For GaIn3Te2Se2 (P3m1), we search for the strain along [1-100] under uniaxial stress that gives a minimum direct gap of 0.21 eV within 0.02 eV, calculating each setting with PBE+D3(BJ) in GPAW with local orbitals. Keep in mind that calculations are available only at -4.5, -3, -1.5 and 0 %, so the answer has to be one of these settings.

We start at −1.5 % and obtain 0.25 eV.
This is too high, and one run does not tell us which way to go. A second run at −3 % gives 0.33 eV.
The direction was wrong. On the other side, at 0 %, we find 0.15 eV.
We have run out of settings. The results for −1.5 % and 0 %, two neighbours in the list, bracket the target of 0.21 eV, but each misses it by more than the tolerance allows. The nearer one is −1.5 % with 0.25 eV. Linear interpolation between the two suggests a value of about −0.9 % would hit the target.